### Target band gap: a search over sheets that contain antimony

This section looks for a band gap of 1.35 eV among 11 sheets that contain antimony, with a tolerance of 0.06 eV. Calculations use PBEsol in Quantum ESPRESSO 7.5 and are done one by one. For each candidate, the mean nearest-neighbour distance from earlier calculations is shown in the table.

\begin{tabular}{lr}
\hline
candidate & mean nearest-neighbour distance (Å) \\
\hline
BiSb3S4O2 & 2.3215 \\
BiSbTe3 & 3.0125 \\
BiSbTe2S & 2.9136 \\
Ge3Sb2O9 & 1.7824 \\
SbAsS3 & 2.5938 \\
ScSbS3 & 2.5839 \\
LiSbSe2 & 2.6631 \\
GeBiSbTe4 & 2.9709 \\
GaSbTe2S & 2.7426 \\
Bi3SbS4O2 & 2.3592 \\
InSbTe2S & 2.8326 \\
\hline
\end{tabular}

Among sheets that contain antimony, earlier results link a larger mean nearest-neighbour distance to a smaller band gap in most cases. We use this to choose.

A first calculation on BiSb3S4O2 gives 1.75 eV. To bring the value down, a crystal with a larger mean nearest-neighbour distance is chosen. This is Bi3SbS4O2 (2.3592 Å), which gives 1.74 eV. The value is above the target, so we pick a larger mean nearest-neighbour distance. ScSbS3 has 2.5839 Å and gives 1.35 eV. This crystal is the one that was looked for.